A crystal with a chosen Young's modulus from among crystals that contain molybdenum

Among 11 crystals that contain molybdenum, we look for one whose Young's modulus comes to 128.91 GPa within 2.00 GPa, calculating the Young's modulus with PET-OMAD-S+D3(BJ) in UPET for one candidate after another.

Earlier calculations provide the mean nearest-neighbour distance for every candidate, as collected below.

| candidate | structure | mean nearest-neighbour distance (Å) |
|---|---|---|
| MoTeSe | Cm | 2.57 |
| W3MoO8 | P-6m2 | 2.03 |
| WMoTeSe2S | Pm | 2.50 |
| W2Mo2TeS7 | P3m1 | 2.41 |
| BaSrZnMoO6 | F-43m | 2.10 |
| WMo3S8 | P-6m2 | 2.38 |
| WMoO4 | Cm | 2.01 |
| Mo4Te5S3 | Pm | 2.51 |
| Mo5Te3Se7 | Cm | 2.54 |
| WMo3S8 | Pmm2 | 2.38 |
| Mo4TeSe4S3 | Cm | 2.46 |

Earlier results for crystals that contain molybdenum show that those with a larger mean nearest-neighbour distance mostly have a lower Young's modulus. This guides the choice among the candidates. The first candidate is Mo5Te3Se7, whose Young's modulus comes out as 99.78 GPa. As the last result is too low, we move to WMo3S8 (P-6m2), whose mean nearest-neighbour distance is smaller at 2.38 Å, and obtain 128.53 GPa. With this value inside the tolerance, the crystal in question has been found.